We searched for the thickness of a film with (010) faces that brought the mean nearest-neighbour distance of SrW2O6 (C2/m) to 1.9299 Å, within 0.0030 Å, using LDA calculations in SIESTA. Calculations were possible only at 4.4, 8.8, 13.2 and 17.6 Å, so the search was restricted to these settings.

Starting at 17.6 Å, the calculation returned 1.9371 Å.
The opening run sat at one end of the range of settings, and its result was too high. That left settings on one side only, and the run at 13.2 Å that followed gave 1.9289 Å.
This was close enough to the target, and we stopped the search at that point.